# Looking through crystals of space group P-3m1 for a given transverse speed of sound

The question is which of 16 crystals of space group P-3m1 has a transverse speed of sound of 1.607 km/s, within 0.100 km/s. The transverse speed of sound is calculated for one candidate at a time with MACE-MPA-0 in MACE.

Below, the candidates are listed with their mean nearest-neighbour distance, taken from earlier calculations.

```
candidate   mean nearest-neighbour distance (Å)
In2AgAu2                                   2.83
TiTa2Ru3                                   2.70
CdPb2S3                                    2.88
Ni2RuSi6                                   2.37
TiNbN2                                     2.16
Th2ZrO6                                    2.31
Hf2VN3                                     2.18
Hf3Nb2MoN6                                 2.23
AlGaAg2O4                                  2.02
Pb6Te5Se                                   3.24
HfTa2C3                                    2.25
Hf2GeO6                                    2.10
VCuS2                                      2.43
Ba3ZrSn2O9                                 2.27
Cd3Se2S                                    2.82
In2Fe9GeC3                                 2.08
```

The choice is guided by earlier results for crystals of space group P-3m1. In these, crystals with a larger mean nearest-neighbour distance mostly have a lower transverse speed of sound.

The first candidate is HfTa2C3, and its transverse speed of sound comes out as 4.054 km/s.

Above target. The next choice is Pb6Te5Se, with a larger mean nearest-neighbour distance of 3.24 Å, giving 1.624 km/s.

So this is the crystal that fits the target of 1.607 km/s. The search ends after two runs.